For ZrSe2 (CdI2 type), the pressure is varied until the volume per atom lies within 0.10 Å³ of 23.40 Å³. The volume per atom at each setting is calculated with PBE+D3(BJ) in VASP. Runs are available only at 0, 0.5, 1 and 2 GPa.

We begin at 0 GPa and obtain 24.36 Å³.

The result so far is too high. Since pressure lowers the volume per atom, the next run uses 0.5 GPa, which gives 23.98 Å³.

A linear estimate from the last two runs puts the target near 1.26 GPa. The closest setting available is 1 GPa, and it yields 23.69 Å³.

The change was in the right direction but too small. Going further, to 2 GPa, gives 23.13 Å³.

Between the adjacent settings 1 GPa and 2 GPa the result crosses 23.40 Å³, yet neither run is within the tolerance. Of the two, 2 GPa is closer, giving 23.13 Å³. A linear estimate puts the crossing at about 1.52 GPa.